Finding a crystal with a chosen band gap among crystals of space group Ia-3

A band gap of 0.543 eV, to within 0.100 eV, is sought among 9 crystals of space group Ia-3. Each candidate in turn is calculated with PBE in VASP.

Known values of mean atomic mass for the candidates are as follows.

```
candidate,mean atomic mass (u)
Mg3As2,44.6
Al2O3,20.4
In2O3,55.5
Ge,72.6
Gd2O3,72.5
In2S3,65.2
Zn3P2,51.6
Sc2O3,27.6
Ga2O3,37.5
```

Earlier results for crystals of space group Ia-3 show that those with a higher mean atomic mass mostly have a smaller band gap. This trend, which holds for crystals of space group Ia-3, guides the choice of candidates. The first calculation, for Sc2O3, yields 3.833 eV. The value is too high. A crystal with a higher mean atomic mass is taken next, In2S3 (65.2 u), and gives 0.520 eV. Being within the tolerance, this crystal satisfies the search, and no further candidates are examined.